Adjusting the share of Te replaced by Se to set the density of W3MoTe8 (Pm)

This search aims to find the share of Te replaced by Se at which W3MoTe8 (Pm) attains a density of 8.81 g/cm³, to within 0.03 g/cm³, using PBE+D3(BJ) calculations in VASP. Only the settings 0, 12.5, 62.5, 75 and 100 % were available for the calculations, and any answer must be drawn from them.

At 0 %, the initial run gives 9.38 g/cm³. With the first run at a limit of the range and its value too high, the search could move in one direction only. It turned next to 12.5 %, and the result was 9.33 g/cm³. The previous step moved toward the target without reaching it, so we continue to 75 %, which yields 8.80 g/cm³. That is close enough to the target of 8.81 g/cm³, and the search is complete after three runs.